## Lattice parameter b of Al4GaP5 (Imm2) as a function of pressure

Problem: find the pressure at which the lattice parameter b of Al4GaP5 (Imm2) reaches 19.4078 Å within 0.0060 Å. The lattice parameter b is calculated with PBE in CP2K 2026.2. Runs can be performed at 0, 0.5, 1 and 1.5 GPa, and at no other setting.

Run 1: at 0 GPa, result 19.4815 Å. Present result: too high. Relevant relation: pressure usually shortens the lattice parameters. Next setting: 1 GPa. Result at 1 GPa: 19.4041 Å. The deviation from 19.4078 Å is within the tolerance. The search is complete after two runs.